**Finding the biaxial strain in the (001) plane that gives SiO2 (P4_12_12) a chosen volume per atom**

Problem: find the biaxial strain in the (001) plane for which the calculated volume per atom of SiO2 (P4_12_12) lies within 0.07 Å³ of 15.81 Å³. Method: PBEsol, in VASP. Only the following settings are available for runs: 0, +1.2, +2.4 and +3.6 %.

A first calculation at +1.2 % yields 15.37 Å³.

Because stretching a crystal usually gives it more volume, a result that is too low points toward +2.4 %. Running at +2.4 %, we obtain 15.83 Å³. We can stop here: at +2.4 % the value is 15.83 Å³, close enough to the target of 15.81 Å³.